**Tuning the mean nearest-neighbour distance of Si5GeSnC5 (Cm) by biaxial strain in the (001) plane**

Sought: the biaxial strain in the (001) plane at which Si5GeSnC5 (Cm) has a mean nearest-neighbour distance of 1.8464 Å, within 0.0010 Å. Calculated with r2SCAN in the unnamed code. No settings other than -2, -1, 0, +1 and +2 % are available for runs.

The first run, at +1 %, gives 1.8629 Å. The current value is too high. It is known that stretching a crystal usually moves its atoms apart. The next setting is therefore -1 %, giving 1.8516 Å. A straight line through the last two runs reaches the target at about -1.9 %. The nearest available setting, -2 %, gives 1.8458 Å. That meets the target: -2 %, with 1.8458 Å.